## Target density of Cu3Pd (Cu3Au type) and the corresponding biaxial strain in the (111) plane

Calculations with r2SCAN+SOC in the unnamed plane-wave code were used to find the biaxial strain in the (111) plane at which Cu3Pd (Cu3Au type) attains a density of 9.96 g/cm³, within 0.02 g/cm³. No settings other than -1, 0, +1 and +2 % can be used in the calculations.

The first run, at -1 %, gave 10.07 g/cm³.

The result up to this point was too high. This, together with the fact that stretching a crystal usually lowers its density, led to +1 % being calculated next, and 9.84 g/cm³ was obtained.

A linear estimate from the last two runs places the target near 0.0 %. The run was made at 0 %, the closest setting available, and gave 9.96 g/cm³.

The value agrees with the target of 9.96 g/cm³ within the tolerance, and the search was therefore stopped after three runs.